# Screening of crystals of two elements for a target band gap

This section describes a search among 8 crystals of two elements for a band gap of 0.858 eV (tolerance 0.200 eV). Candidates were calculated sequentially with PW91 in ABINIT 10.8.3.

The table below lists the candidates together with their mean atomic mass, which is known in advance.

```
candidate,structure,mean atomic mass (u)
LiCl,rock salt,21.20
Si3Sn5,P-43m,84.73
GeO2,rutile,34.88
BaS,rock salt,84.70
AgMo,R-3m,101.91
GeO2,P4_2/mnm,34.88
SiGe,zinc blende,50.36
SiO2,P3_221,20.03
```

Earlier results for crystals of two elements show that those with a higher mean atomic mass mostly have a smaller band gap, and this trend was used to guide the choice of candidates. The calculation for LiCl, the first candidate, gives 6.219 eV. As the result exceeds the target, we turned to Si3Sn5, whose mean atomic mass is higher (84.73 u). The calculated value is 0.000 eV. From the last two results, a linear estimate gives a mean atomic mass of approximately 75.97 u. Among the candidates not yet calculated, BaS (84.70 u) is nearest, and its value is 2.219 eV. The search ended without success. Judging from the values already computed and from the rule by which candidates were chosen, a suitable crystal would have its mean atomic mass in the range 84.70 u to 84.73 u. No remaining candidate meets this condition. Of those calculated, Si3Sn5 came closest, at 0.000 eV.